### Tuning the pressure of InAs (rock salt) by volume per atom

We looked for the volume per atom at which the pressure of InAs (rock salt) comes to 0.2 GPa, allowing a tolerance of 0.4 GPa. Each run used LDA in VASP 6.6.1. Bear in mind that we can only look at 21.98, 22.868, 23.673, 24.297 and 24.774 Å³, since those are the settings for which runs can be done here.

A first calculation at 24.774 Å³ yields −6.8 GPa. The value so far is too low. Since a smaller volume means a higher pressure, the next setting to try is 24.297 Å³, which gives −5.9 GPa. The last step went the right way but not far enough, so the next run is at 23.673 Å³, further on. It gives −4.7 GPa. That moved toward the target without reaching it. Going further, to 21.98 Å³, gives 0.2 GPa. This is within the tolerance of the target, so the search stops here after four runs.